Among 11 crystals of four elements, one with a formation energy of -0.764 eV/atom to within 0.080 eV/atom is sought. Candidates are calculated one after another, using r2SCAN in VASP. The mean nearest-neighbour distance of each candidate is known from earlier calculations and is listed below.

```
candidate          mean nearest-neighbour distance (Å)
Rb4B4Se9S3 (P1)                                   2.30
Ba2HgGeO5 (Pmm2)                                  2.12
MgZnCd2Te4 (P3m1)                                 2.75
TaVPC (P-6m2)                                     2.22
GaAuTeS (Fmmm)                                    2.74
Li3In2CoO6 (C2/m)                                 2.02
BaCdAsF (P4/nmm)                                  2.72
Pd2Sb2PI (P2_1)                                   2.60
Al4GaAsP4 (R3m)                                   2.37
Y2AlGaN4 (P3m1)                                   2.02
SrAl2SnO6 (I-42m)                                 1.98
```

Among crystals of four elements, a larger mean nearest-neighbour distance has in earlier results mostly gone with a higher formation energy, and the choice is made accordingly.

The first candidate is Ba2HgGeO5, with a calculated formation energy of -1.878 eV/atom. This is below the target, so a crystal with a larger mean nearest-neighbour distance is taken next: Pd2Sb2PI, with a mean nearest-neighbour distance of 2.60 Å. It gives -0.222 eV/atom. The last two results, taken on a straight line, reach the target at a mean nearest-neighbour distance of approximately 2.44 Å. The candidate closest to this value is Al4GaAsP4 (2.37 Å), for which the result is -0.672 eV/atom. Joining the two latest results by a straight line gives a mean nearest-neighbour distance of roughly 2.32 Å for the target. Among those left, Rb4B4Se9S3, with 2.30 Å, lies nearest. Its result is -0.716 eV/atom. The value is within the tolerance of the target, so this is the crystal that was looked for, and four runs were needed.